Reaching a set uniaxial stress in TaMoN2 (Imm2) by changing the strain along [010] under uniaxial stress

The question is at which strain along [010] under uniaxial stress the uniaxial stress of TaMoN2 (Imm2) reaches 6.529 GPa, within 1.000 GPa. We answer it with PET-OMAD-S calculations in UPET. The available runs are at -2.4, -1.2, +1.2 and +2.4 % only.

We start at -1.2 % and get -6.516 GPa.
We are too low at the moment. We know that more stretching needs more tensile stress. That points to +2.4 %, which gives 13.684 GPa.
Drawing a line through the last two points puts the target near +1.1 %. We take +1.2 %, the closest option, and get 6.667 GPa.
+1.2 % gives 6.667 GPa, which is within range of 6.529 GPa. We are done after three runs.